Adjusting the biaxial strain in the (001) plane to set the strain normal to the plane of Ni3RuSiGe3 (Pm)

In this section, the biaxial strain in the (001) plane was sought at which the strain normal to the plane of Ni3RuSiGe3 (Pm) reached −1.091 % to within 0.200 %. The runs were made with PBEsol in GPAW. No settings other than -2.4, -1.2, +1.2 and +2.4 % could be used for the runs.

A first run was made at −1.2 %. It gave 1.195 %. Because a crystal that is stretched in a plane usually gets thinner across it, and the value up to this point was too high, +1.2 % was taken as the next setting. It yielded −1.133 %. This met the target: at +1.2 %, the value was −1.133 %, after two runs in all. By interpolation between the runs, exactly −1.091 % corresponded to about +1.16 %.